### Density of Ba2ZrPbO6 (P4/mmm) as a function of strain along [110] under uniaxial stress

At what strain along [110] under uniaxial stress does the density of Ba2ZrPbO6 (P4/mmm) come to 7.244 g/cm³, within 0.007 g/cm³? To answer this, we carried out PBEsol calculations with VASP 6.6.1. Only the settings -2, -1, 0, +1 and +2 % are accessible in these calculations.

Starting at −2 %, we obtain 7.384 g/cm³.

Our value is too high. We know that stretching a crystal usually lowers its density, so the next setting to try is −1 %, and it yields 7.351 g/cm³.

The linear estimate based on the last two runs is about +2.2 %. At +2 %, the nearest setting available, the result is 7.246 g/cm³.

This is within the tolerance, so the search is complete.